Our task is to find the pressure at which Ag (R-3m) has a lattice parameter a of 2.864 Å, within 0.004 Å. Calculations with MACE-MPA-0, run in MACE 0.3.16, will answer it. We can carry out runs at 0, 2, 4 and 8 GPa and at no other settings.

The first run, at 2 GPa, gives 2.918 Å. So far the value is too high. Physics gives a clear hint here: pressure usually shortens the lattice parameters. Following that hint, we move to 4 GPa and obtain 2.899 Å.

A straight line through the last two runs reaches the target at about 7.7 GPa. The nearest setting available is 8 GPa, which gives 2.866 Å. The search is finished, since this value is close enough to 2.864 Å. It took three runs.